### Finding the share of Ga replaced by Al that gives Ga2In2SeS3 (single layer) the wanted effective electron mass

For Ga2In2SeS3 (single layer), I'm looking for the share of Ga replaced by Al that gives an effective electron mass of 0.21 mₑ ± 0.02 mₑ, using r2SCAN in GPAW 26.7.0. Calculations were possible at 0, 25, 50, 75 and 100 %, and at no other settings.

First run at 25 %: 0.26 mₑ. That's too high, and one run doesn't show which way to go, so the next is at 75 %. It gives 0.33 mₑ.

The result got worse, so the next run is on the other side, at 0 %, with 0.22 mₑ. This one is inside the tolerance, and the search ends with three runs.

Here are all the runs described above, in the order they were made.

| share replaced (%) | electron mass (mₑ) |
|---|---|
| 25 | 0.26 |
| 75 | 0.33 |
| 0 | 0.22 |